Using UPET 0.3.1 with PET-OMAD-S, I determine which of 13 crystals of space group P4/mmm has a mean nearest-neighbour distance of 2.24 Å, to within 0.03 Å, by calculating one candidate after another. The table lists the known mean atomic mass of each candidate.

| candidate | mean atomic mass (u) |
|---|---|
| Li2HI | 35.45 |
| SrCaTi2O6 | 31.94 |
| LiGe2BiO6 | 45.72 |
| BaCaHf2O6 | 63.04 |
| TaMo3 | 117.20 |
| TaMoN2 | 76.23 |
| CdPbS2 | 95.93 |
| LaYSe2 | 96.44 |
| Ba2SO | 80.68 |
| Al2CoOs | 75.78 |
| MgZn2Cu | 54.65 |
| TaNbC2 | 74.47 |
| TiAgIr2 | 135.04 |

In earlier results for crystals of space group P4/mmm, the ones with a higher mean atomic mass have mostly shown a larger mean nearest-neighbour distance. This guides which candidate I try next.

My first calculation is for CdPbS2. It gives 2.83 Å.

Since the result exceeds the target, I choose LiGe2BiO6, with a lower mean atomic mass of 45.72 u. It yields 2.01 Å.

Drawing a straight line through the last two results gives a mean atomic mass of about 59.80 u for the target. Of those left, BaCaHf2O6 is closest, at 63.04 u. The result is 2.22 Å.

That matches the target of 2.24 Å within the tolerance, and I stop after three runs.